### Candidates for a given band gap from crystals of space group C2/c

This search covers 8 crystals of space group C2/c. The target is a band gap of 1.18 eV, within 0.08 eV. HSE06 calculations in the unnamed code are run for one candidate at a time.

For each candidate, the volume per atom is already available from earlier calculations. These values are collected in the following table.

| candidate | volume per atom (Å³) |
|---|---|
| Sc2GaN3 | 10.712 |
| Sc2AlN3 | 10.364 |
| LaNbS4 | 23.394 |
| V2O5 | 10.221 |
| ScSbS2 | 23.665 |
| LaBiO4 | 14.711 |
| AuSbTe | 28.325 |
| Sc2InN3 | 11.709 |

The choice of candidates follows a trend seen in earlier results for crystals of space group C2/c. In these, a larger volume per atom usually comes with a smaller band gap.

We start with ScSbS2. The calculation gives 0.00 eV. The value is below the target. The next candidate needs a smaller volume per atom. LaBiO4 has 14.711 Å³ and gives 2.67 eV. Too high, so we move to a larger volume per atom. The candidate is LaNbS4, at 23.394 Å³. The calculation yields 1.16 eV. This is the crystal that was looked for. No further candidates need to be checked.